The task is to find the pressure at which W3MoO12 (I4mm) has a mean nearest-neighbour distance of 1.8169 Å, within 0.0007 Å. The calculations are carried out with r2SCAN in VASP. The set of available settings is limited to 0, 3, 6, 9 and 12 GPa.

The first calculation is made at 0 GPa and gives 1.8195 Å.

The value so far is too high. Since pressure usually brings the atoms closer together, the next setting should be 6 GPa, which gives 1.8133 Å.

A linear estimate from the last two runs puts the target at about 2.5 GPa. The nearest setting we can use is 3 GPa, giving 1.8168 Å.

This is within the tolerance, so the search stops here.